### Searching point defects in crystals that contain lead for a given maximum gap near the Fermi level

Among 9 point defects in crystals that contain lead, I looked for one with a maximum gap near the Fermi level of 0.85 eV, give or take 0.05 eV. Each candidate was calculated separately with LDA in VASP. From earlier calculations we already know the distance to the site's neighbours of every candidate:

| candidate | crystal structure | defect | mean distance to neighbours (Å) |
|---|---|---|---|
| Pb4Te2SeS | R3m | 6.25% Al | 2.79 |
| Cd4PbSe5 | Imm2 | 12.5% Al | 2.41 |
| PbTe | rock salt | 6.25% Sb | 3.11 |
| SnPbBi2O6 | R3 | Zr-doped, cell of 40 atoms | 2.12 |
| PbO | P6_3mc | Bi-doped, cell of 32 atoms | 2.21 |
| ZrTi2Pb3O9 | Pmm2 | N-doped, cell of 30 atoms | 2.07 |
| PbO2 | Pa-3 | 25% Ge | 1.92 |
| PbSe | rock salt | 25% I | 3.15 |
| ZrTiPb2O6 | P4mm | V-doped, cell of 40 atoms | 1.95 |

Among point defects in crystals that contain lead, the earlier data show distance to the site's neighbours and maximum gap near the Fermi level mostly moving in opposite directions: a larger distance to the site's neighbours usually means a smaller maximum gap near the Fermi level. The choice of candidates follows that.

1. First up: PbTe with 6.25% Sb, with a maximum gap near the Fermi level of 0.35 eV.
2. That's below the target. Next is Cd4PbSe5 with 12.5% Al, whose distance to the site's neighbours is smaller at 2.41 Å, and it gives 0.88 eV.

It's within the tolerance, so this is the one. Total: two runs.